For NaCu3O2 (R-3m), the pressure is sought at which a volume per atom of 14.285 Å³ is obtained, with a tolerance of 0.070 Å³. All runs were carried out with PBEsol in VASP. Runs are possible at 0, 2.5, 5 and 10 GPa only, and no other settings were considered.

The first calculation, at 2.5 GPa, gives 13.870 Å³. The last value was found to be too low. This points to the side of 0 GPa, because pressure lowers the volume per atom, and a value of 14.303 Å³ was obtained with that setting. The target value, 14.285 Å³, is thus reached within the tolerance, and the search was stopped. The setting that would give exactly 14.285 Å³ is estimated by interpolation to be about 0.10 GPa.